Dependence of the in-plane stress of AlInCO (P3m1) on biaxial strain in the (0001) plane

For AlInCO (P3m1), the biaxial strain in the (0001) plane yielding an in-plane stress of 5.3 GPa to within 0.6 GPa is sought. PBEsol calculations with SIESTA 5.4.2 are used for this purpose. Only the settings -2.4, -1.2, +1.2 and +2.4 % were accessible to the calculations.

At +1.2 %, a value of 2.7 GPa is obtained.

Because more stretching needs more tensile stress and the current value was too low, +2.4 % was chosen for the next run, giving 5.0 GPa. The result falls within the tolerance, and the search was terminated at this point.